Looking through crystals of four elements for the target band gap

Task: among 14 crystals of four elements, locate one whose band gap lies within 0.200 eV of 5.569 eV. Each candidate gets its own HSE06 calculation in VASP 6.6.1. Before these calculations, another method, r2SCAN, relaxes the crystal structures.

We already have the mean atomic mass of each candidate, listed here:

```
candidate	structure	mean atomic mass (u)
Cu2HgSbS4	I-42m	72.21
ScAlSb2O6	R3m	41.15
Zr2HfTiO8	Cmm2	44.73
Al2Au2SeS3	C2	77.88
Ca2AlAgTe4	I-42m	90.68
Zn3HgTe2Se2	P3m1	101.23
BaZrAl2O6	P2_1/c	37.85
Sc4Ga2Ge3O15	Cc	32.38
BaTiSO2	P4/mmm	49.85
Ti2FeNiO6	R3	30.63
CaTi2PbO6	P4mm	43.90
CdPbTeS	R3m	119.82
Sn3TeSeS	P3m1	99.13
GaInBP3	Imm2	48.05
```

For crystals of four elements, earlier results link a higher mean atomic mass to a smaller band gap in most cases. That guides which candidate comes next. GaInBP3 goes first, with a band gap of 1.165 eV. The result lies below the target. Next is Sc4Ga2Ge3O15, whose mean atomic mass is lower (32.38 u), and it yields 5.536 eV. This crystal fits 5.569 eV, so the search closes after two runs.